**Search among crystals that contain antimony for a target mean nearest-neighbour distance**

The mean nearest-neighbour distance of 10 crystals that contain antimony is calculated one candidate at a time, with r2SCAN in VASP 6.6.1, until one reaches 2.79 Å within 0.04 Å.

Each candidate is listed with its known mean atomic mass:

```
candidate          mean atomic mass (u)
FeSbO2F2 (C2/c)                   41.27
LiAuSb (P-43m)                   108.56
Ag2Sb8O21 (C2/m)                  49.22
NaCu4Sb2 (R-3m)                   74.38
Mg6PdSb (Amm2)                    46.75
GaIn4Sb4As (R-3m)                109.10
Al7Sb2As2P3 (R3m)                 48.23
Al4InSb4N (R3m)                   72.38
Nb2BiSbS4 (P-3m1)                 80.60
Li2SbAsO6 (R-3)                   30.66
```

The choice is guided by earlier results for crystals that contain antimony: a higher mean atomic mass usually comes with a larger mean nearest-neighbour distance.

For Ag2Sb8O21, the first candidate, the mean nearest-neighbour distance is 2.01 Å.

The result lies below the target, so LiAuSb is tried next, as its mean atomic mass is higher (108.56 u). It gives 2.78 Å.

This meets the target within the tolerance, so the search ends here with this crystal.